The task is to pick, from 9 crystals of space group P4/mmm that contain carbon, one with a density of states near the Fermi level of 0.53 states/eV per atom, allowing 0.01 states/eV per atom either way. The density of states near the Fermi level of each candidate is calculated with rev-vdW-DF2 in CP2K 2026.2, one at a time. We begin with what earlier calculations tell us: the volume per atom of every candidate, shown in the table below.

| candidate | volume per atom (Å³) |
|---|---|
| Hf2CN | 11.94 |
| ZrHfC2 | 12.74 |
| HfNbCN | 11.50 |
| HfTaC2 | 11.57 |
| ZrTiC2 | 11.71 |
| TiAlC2 | 10.00 |
| ZrNbCN | 11.83 |
| ZrNbC2 | 12.13 |
| TiNbCN | 10.46 |

Our choice was guided by earlier results for crystals of space group P4/mmm that contain carbon, which show that those with a larger volume per atom mostly have a lower density of states near the Fermi level.

1. The calculation for HfNbCN, the first candidate, gives 0.35 states/eV per atom.
2. That lies below the target, so we move to TiNbCN, which has a smaller volume per atom of 10.46 Å³. The calculation gives 0.38 states/eV per atom.
3. The result is below the target. Following the rule of thumb, we turn to a smaller volume per atom and try TiAlC2 (10.00 Å³), which gives 0.53 states/eV per atom.

This is the crystal we were looking for, so the search ends here after three runs.